Adjustment of biaxial strain in the (0001) plane to reach a set minimum direct gap for AlF3 (R-3c)

Calculations with r2SCAN in VASP were used to find at which biaxial strain in the (0001) plane the minimum direct gap of AlF3 (R-3c) came to 8.602 eV, within 0.010 eV. Before these calculations, all structures had been relaxed using PBEsol. Calculations could be carried out only at 0, +1, +2 and +3 %.

The search began at 0 %, where the calculation gave 8.796 eV. The value from the first run was too high, and that run had already used a setting at the limit of the range. This left settings on one side only. The run with +1 % gave 8.701 eV. A linear estimate from the last two runs gave about +2.0 %, and the calculation was therefore made at +2 %, the nearest setting, yielding 8.607 eV. With this value inside the tolerance, the search was complete after three runs.